The task is to find, among 13 crystals that contain nitrogen, a crystal whose Debye temperature is 756.16 K, within 20.00 K. Each candidate is calculated in turn with MACE-MPA-0+D3(BJ) as implemented in MACE.

For each candidate, the volume per atom from earlier calculations is given in the table below.

\begin{tabular}{lrr}
\hline
candidate & structure & volume per atom (Å³) \\
\hline
In3AsPN & Cm & 22.4 \\
ScGa2N3 & Imm2 & 12.3 \\
Zr3Hf3S2N6O & Cm & 13.3 \\
SiGe3N4O2 & P1 & 13.4 \\
In4PN3 & P-43m & 17.6 \\
Ta3NbN4O4 & Cm & 13.7 \\
TaNbN2 & Imm2 & 10.7 \\
Sc2Al2InN5 & R3m & 10.3 \\
Hf2GeN2O3 & Cmc2\_1 & 13.2 \\
MgGeN2 & R-3m & 9.6 \\
Ge3Sn3N8 & Imm2 & 11.6 \\
YSc9Ga2N12 & C2/m & 11.2 \\
Sc2Al2InN5 & I4/mmm & 10.6 \\
\hline
\end{tabular}

For crystals that contain nitrogen, earlier results indicate that the Debye temperature is mostly lower when the volume per atom is larger. The search makes use of this. The search begins with ScGa2N3. Its Debye temperature is 514.79 K. The value falls short of the target, so we turn to a smaller volume per atom and calculate MgGeN2 (9.6 Å³), which yields 757.89 K. With this result, the crystal sought has been found, after two runs in total.